**ZnSe (P6_222): setting the lattice parameter c by means of the share of Zn replaced by Cd**

The question is at which share of Zn replaced by Cd the lattice parameter c of ZnSe (P6_222) reaches 9.93 Å, within 0.04 Å. Calculations with optPBE-vdW in VASP provide the answer. Calculations are available only at 0, 33.3, 66.7, 83.3 and 100 %, so the search is confined to these settings.

A first run at 66.7 % produces 9.78 Å.
This is too low, and a single run does not show in which direction to move, so a second calculation is made at 83.3 %. It gives 9.91 Å.
This is close enough to the target of 9.93 Å, and the search ended after two runs.